**Finding the strain along [0001] under uniaxial stress that gives Mg4ZnHgAs4 (P3m1) a chosen volume per atom**

For Mg4ZnHgAs4 (P3m1), we look for the strain along [0001] under uniaxial stress at which the volume per atom equals 20.495 Å³ within 0.030 Å³. Each run uses r2SCAN in VASP 6.6.1. The setting must come from the list -4.5, -3, -1.5 and 0 %, as these are the only values at which a run is possible.

At -4.5 %, the starting point, the calculation yields 20.319 Å³. The value so far is too low. Since stretching a crystal usually gives it more volume, the next run moves to -3 %, which gives 20.482 Å³. This meets the target 20.495 Å³ within the tolerance and ends the search after two runs.